Among 13 crystals of three elements, we look for one whose formation energy comes to -2.49 eV/atom within 0.10 eV/atom, calculating the formation energy with SevenNet-0 in SevenNet 0.13.0 for one candidate after another. For each of the candidates, the mean nearest-neighbour distance has been determined in previous calculations. The values are as follows.

| candidate | mean nearest-neighbour distance (Å) |
|---|---|
| ZrGeO4 (I4_1/a) | 1.856 |
| Sr2Pt3O8 (R-3m) | 2.114 |
| Fe3Ni2Pt (Pmma) | 2.480 |
| Fe2CoPt (Cmmm) | 2.579 |
| LuYO3 (P3m1) | 2.249 |
| Cd3PbTe4 (R3m) | 2.901 |
| TlBiTe2 (R-3m) | 3.253 |
| SrSnO3 (R-3c) | 2.174 |
| InAgO (P-42m) | 2.161 |
| TaNb2P3 (P-3m1) | 2.531 |
| Si3GeO8 (Fmm2) | 1.625 |
| MgZrO3 (P4mm) | 2.033 |
| AlGa6N7 (C2/m) | 2.090 |

Previous calculations on crystals of three elements indicate that the formation energy is mostly higher where the mean nearest-neighbour distance is larger. This relation, limited to crystals of three elements, is used to choose the next candidate.

We begin with Fe3Ni2Pt, for which the calculation gives -0.06 eV/atom. Being too high, this points towards a smaller mean nearest-neighbour distance. The candidate Si3GeO8, with a mean nearest-neighbour distance of 1.625 Å, gives -2.51 eV/atom. This is the crystal that was sought, and the search ends here.